**Choosing among sheets that contain germanium by ionisation energy**

Exercise: which of 12 sheets that contain germanium has an ionisation energy of 8.5 eV, within 0.1 eV? The ionisation energy is calculated with HSE06@PBE in GPAW, one candidate at a time. Structure relaxation was done earlier, with PBE+D3(BJ). Start with what is known. Earlier calculations give the following band gaps for the candidates.

| candidate | form | band gap (eV) |
|---|---|---|
| SiGe2P3 | single layer | 2.46 |
| CdGeCl6 | single layer | 3.88 |
| SiGeP2 | single layer | 2.39 |
| GeP | 3 layers | 0.99 |
| GeSn2Se6 | 3 layers | 0.90 |
| GeAsSe | 2 layers | 2.45 |
| Hg2GeO4 | 2 layers | 3.70 |
| GeSnS4 | single layer | 1.74 |
| ZnGeBr6 | single layer | 2.48 |
| SiGe5P6 | single layer | 2.36 |
| GeS2 | 4 layers | 2.21 |
| Ge2CO2 | 3 layers | 2.85 |

Earlier results for sheets that contain germanium show that those with a larger band gap mostly have a higher ionisation energy. We use this to choose the next candidate. For ZnGeBr6, the first candidate, we get 7.8 eV. Too low. We move to a larger band gap and choose Ge2CO2 (2.85 eV). This gives 8.5 eV. The search ends here, since this crystal is the one we looked for.